The aim is to locate the biaxial strain in the (0001) plane for which the maximum zone-centre phonon frequency without LO shift of GeC (P3m1) comes to 836.1 cm⁻¹ within 2.0 cm⁻¹, using r2SCAN in the unnamed plane-wave code. The calculations can only be done at -4.5, -3, -1.5 and 0 %, not at values in between.

A first calculation at 0 % comes out at 790.9 cm⁻¹. The first run used the setting at the very end of the range, and its result was too low, so the search continued with the settings on the only side left, beginning with -3 %. It gave 818.3 cm⁻¹. A straight line through the last two runs reaches the target at about -4.9 %. The nearest available setting is -4.5 %, which gives 835.1 cm⁻¹. The result is within the tolerance, which ends the search after three runs.